Uniaxial stress of ZnNiCu2 (P4/mmm) as a function of strain along [001] under uniaxial stress

Question: at which strain along [001] under uniaxial stress does the uniaxial stress of ZnNiCu2 (P4/mmm) reach 3.6 GPa, within 0.3 GPa? Calculations with PET-OMAD-S in UPET answer it. The calculations can be done at -3, -1.5, +1.5 and +3 % and at no other setting.

At -1.5 %, the first run gives -1.7 GPa. Because more stretching needs more tensile stress and the current value is too low, the next setting to try is +3 %. This yields 3.7 GPa. The target was 3.6 GPa. This result is within the tolerance, so the search ends. Interpolation between the runs puts exactly 3.6 GPa at about +2.92 %.